Adjusting the strain along [111] under uniaxial stress to obtain a given volume per atom in SrLiTiH6 (F-43m)

I looked for the strain along [111] under uniaxial stress at which the volume per atom of SrLiTiH6 (F-43m) reaches 11.902 Å³, within 0.010 Å³, by calculating it with PET-OMat-S+D3(BJ) in UPET 0.3.1. Only -3, -2, -1 and 0 % can be used as settings.

Starting at -3 %, I obtain 11.872 Å³.

I found the value to be too low. As stretching a crystal usually gives it more volume, the next setting to try was -2 %, and it gave 11.921 Å³.

Since the target of 11.902 Å³ lies between the results of the adjacent settings -3 % and -2 %, and neither is within the tolerance, the search stops here without a match. I take -2 % as the closest setting (11.921 Å³). A linear estimate puts the target at about -2.4 %.